## Screening crystals that contain zinc by bulk modulus

Among 11 crystals that contain zinc, we look for a bulk modulus of 64.9 GPa, within 4.0 GPa. Calculations with SevenNet-l3i5 in SevenNet 0.13.0 test the candidates one after another.

Below is the formation energy of each candidate, taken from earlier calculations.

| candidate | structure | formation energy (eV/atom) |
|---|---|---|
| Zn4CdGeO6 | Cm | −1.23 |
| ZnCu3O4 | Pm-3m | −0.64 |
| Mg2ZnCdO4 | Pm | −1.90 |
| MgZnPI | Pm | −0.56 |
| ZnHgSe2 | P3m1 | −0.42 |
| Zn3TeSe2 | Imm2 | −0.63 |
| Mn3Zn4Pt | Cmmm | −0.11 |
| Mg4ZnCdO6 | Cm | −2.16 |
| ZnCd4HgTe3Se3 | Cm | −0.47 |
| Zn6Se5S | R3 | −0.72 |
| HfZn4SnO8 | P2/m | −1.88 |

We can use a trend here. Earlier results for crystals that contain zinc show that the bulk modulus is mostly lower where the formation energy is higher. This points to the next candidate. The search begins with HfZn4SnO8. It gives 149.0 GPa. Above target, so the search turns to a higher formation energy. MgZnPI has −0.56 eV/atom and gives 29.1 GPa. A straight line through the last two results puts the target at a formation energy of about −0.95 eV/atom. Of those left, Zn6Se5S comes nearest, at −0.72 eV/atom. It gives 59.2 GPa. Too low. We move to a lower formation energy and pick Zn4CdGeO6 (−1.23 eV/atom). The result is 100.0 GPa. The search ends here without a match. From the results so far and the rule behind the search, the wanted crystal should have a formation energy between −1.23 eV/atom and −0.72 eV/atom. None of the untried candidates falls in that range. The closest result came from Zn6Se5S, at 59.2 GPa.